The goal is a volume per atom of 10.512 Å³ for Sc2TaNbN4 (P3m1), give or take 0.020 Å³. The question is what pressure gets there. We use PET-MAD-S 1.6 calculations in UPET 0.3.1 to find out. Runs were possible at a fixed set of settings only. These were 0, 2.5, 5, 7.5 and 10 GPa.

We start at 0 GPa. The result is 10.829 Å³. The current value is too high. Here the physics helps, since pressure lowers the volume per atom. The next setting is therefore 2.5 GPa. It gives 10.719 Å³.

Draw a straight line through the last two points. It reaches the target near 7.2 GPa. At 7.5 GPa, the nearest option, the result is 10.514 Å³. That meets the target of 10.512 Å³, so the search is over.

Here are all the runs from this search, in the order they were carried out.

| pressure (GPa) | volume per atom (Å³) |
|---|---|
| 0 | 10.829 |
| 2.5 | 10.719 |
| 7.5 | 10.514 |